Finding the biaxial strain in the (001) plane that gives In2AsN (P-4m2) a chosen density

For In2AsN (P-4m2), the question is which biaxial strain in the (001) plane gives a density of 6.39 g/cm³ within 0.01 g/cm³. It is answered with r2SCAN+rVV10 calculations, run in VASP. Only the settings -3, -2, -1 and 0 % are available for runs.

At 0 %, the first run yields 6.25 g/cm³.

Here the value is too low, and stretching a crystal usually lowers its density. This points to -2 % as the next setting, which yields 6.33 g/cm³.

Following a straight line through the last two runs, the target lies near -3.5 %. The next run uses -3 %, the nearest setting, and gives 6.38 g/cm³.

The target, 6.39 g/cm³, is reached within the tolerance, so the search ends.